The aim here is a change in volume per atom of -6.6 % for AgBiO2 (P4mm), to within 0.3 %, by adjusting the pressure. Each trial is a calculation with PBEsol in GPAW 26.7.0. The calculations can only be carried out at a fixed set of settings, namely 1.5, 3, 4.5 and 6 GPa.

We begin at 3 GPa, which gives -4.7 %. That is too high, and a single run does not show which way to move, so a second run is made at 4.5 GPa. It gives -6.5 %. This is close enough to the target of -6.6 %, so the search stops after two runs.